For MgSiN2 (I-42d), the thickness of a film with (110) faces is varied until the electron affinity equals 2.813 eV within 0.020 eV. Each run uses PBEsol in Quantum ESPRESSO 7.5. Runs are possible only at the following settings: 4.9, 6.5, 8.1 and 9.8 Å.

At 9.8 Å, the first calculation yields 2.724 eV. The first run used the outermost setting and gave a value that is too low. Only settings on one side remain, so the next run uses 8.1 Å. It gives 2.816 eV. This is within the tolerance of the target, and the search stops after two runs.